Looking through crystals that contain scandium for a crystal with a given band gap

We search 10 crystals that contain scandium for one with a band gap of 1.21 eV to within 0.06 eV, running PBEsol calculations in FLEUR one candidate at a time. We took structures that had already been relaxed with r2SCAN.

For every candidate, the mean atomic mass is already known and listed here.

| candidate | mean atomic mass (u) |
|---|---|
| YScIn2N4 (I-4m2) | 52 |
| Sc2AlGa (P4/mmm) | 47 |
| Mg2Sc6C (Fm-3m) | 37 |
| YScInN3 (Imm2) | 48 |
| Sc2GaIn2N5 (R-3m) | 46 |
| Sc3AlInN5 (Cm) | 35 |
| Sc2AsSe (R-3m) | 61 |
| YScAl2O6 (Imm2) | 28 |
| Y3Sc3FeSbP (Pm) | 68 |
| Li2ScSbS4 (C2/m) | 39 |

We let earlier results for crystals that contain scandium guide the choice. In those, the ones with a higher mean atomic mass mostly have a smaller band gap. The first candidate is YScAl2O6, with a band gap of 3.79 eV. With the result above the target, the next choice is YScIn2N4, which has a higher mean atomic mass of 52 u. Its result is 1.13 eV. The last two results, joined by a straight line, call for a mean atomic mass of about 51 u. We take YScInN3, the nearest remaining match at 48 u, and get 1.14 eV. Since the result is below the target, we pick a crystal with a lower mean atomic mass, namely Sc2AlGa (47 u). It gives 0.00 eV. The result for Sc2AlGa moved away from the target, against the rule of thumb, so the mean atomic mass is not all that counts. The search goes on. With the result below the target, the next choice is Sc3AlInN5, which has a lower mean atomic mass of 35 u. Its result is 1.17 eV. With this result within the tolerance, we have found our crystal after five runs in total.